Using SevenNet-l3i5 in SevenNet 0.13.0, we searched for the biaxial strain in the (11-20) plane that brings the strain normal to the plane of Zr2Al3C4 (P6_3/mmc) to -0.63 %, with a tolerance of 0.10 %. Only the settings -2, -1, +1 and +2 % were available for runs, and no values between them have been computed.

At +2 %, the first calculation returned -1.19 %. Since a crystal that is stretched in a plane usually gets thinner across it, and the value found so far was too low, the search shifted to -1 %, where the result was 0.64 %. Following a straight line through the previous two results, we expected to meet the target at about +1.1 %. The closest available setting, +1 %, gave -0.61 %. Since this is within the tolerance, the search was complete.